Ba2TiTaO6 (P4/mmm) and the biaxial strain in the (100) plane needed for a target strain normal to the plane

At which biaxial strain in the (100) plane does the strain normal to the plane of Ba2TiTaO6 (P4/mmm) reach 0.61 %, within 0.10 %? Calculations with PBE in SIESTA 5.4.2 answer this. We can compute the crystal only at -2, -1, +1 and +2 %.

The first run, at +1 %, gives −0.56 %.

The current value is too low. It is known that a crystal that is stretched in a plane usually gets thinner across it, so the search shifts to −2 % and finds 1.19 %.

A linear estimate from the last two results points to about −1.0 %. We run the closest setting, −1 %, and get 0.58 %.

That is within the tolerance, so the search stops here.